### The strain along [0001] under uniaxial stress required for a given mean nearest-neighbour distance of AlCuO2 (R-3m)

The aim is to establish the strain along [0001] under uniaxial stress for which the mean nearest-neighbour distance of AlCuO2 (R-3m) lies within 0.003 Å of 1.861 Å. To this end, runs at several settings were made with r2SCAN in VASP. It should be understood that results can be obtained solely at -2, -1, 0, +1 and +2 %.

Starting at 0 %, one obtains 1.875 Å.

The value obtained so far is too high. Since stretching a crystal usually moves its atoms apart, the next run is made at -1 %, which gives 1.862 Å. The result is thus close enough to the target, and the search is complete after two runs.